The question is which of the 10 crystals that contain bromine reaches a minimum direct gap of 2.1 eV within 0.1 eV. Each candidate gets its own calculation with LAK in VASP. The structures were relaxed with PBE before these calculations. The mean atomic mass of each candidate is listed below. These values are already known.

| candidate | structure | mean atomic mass (u) |
|---|---|---|
| CsRbSn2Br6 | P4/mmm | 93.5 |
| Cs2Ba2Br3Cl3 | P-4m2 | 88.7 |
| CsPbBr2Cl | P4/mmm | 107.1 |
| LiTlBr2 | P4/mmm | 92.8 |
| Cs2Sr2Br3Cl3 | P-4m2 | 78.7 |
| KAgBr2 | P-3m1 | 76.7 |
| Cs2SnPbBr3Cl3 | Pm | 93.8 |
| In2Tl2IBr2Cl | P4mm | 120.1 |
| KInBr2 | P-3m1 | 78.4 |
| CsAu2Br3 | Cmcm | 127.8 |

In crystals that contain bromine, mean atomic mass and minimum direct gap mostly move in opposite directions, according to earlier results. So a higher mean atomic mass points to a smaller minimum direct gap. This guides the choice. CsAu2Br3 goes first and gives 1.9 eV. The value is too low. So the next pick is In2Tl2IBr2Cl, whose mean atomic mass is lower, at 120.1 u. It gives 2.1 eV. This is the crystal that was sought. The search ends.